We looked for the biaxial strain in the (0001) plane that brings the in-plane stress of AlGe2SbSe5 (P3m1) to 1.5 GPa (tolerance 0.2 GPa), calculating with rev-vdW-DF2 in VASP. The settings open to us are limited to -1.6, -0.8, +0.8 and +1.6 %.

We started at +0.8 %, which gives 0.8 GPa.

So far the result is too low, and more stretching needs more tensile stress. That points to +1.6 %, which gives 1.6 GPa. That is within the tolerance of the target, so the search stops here.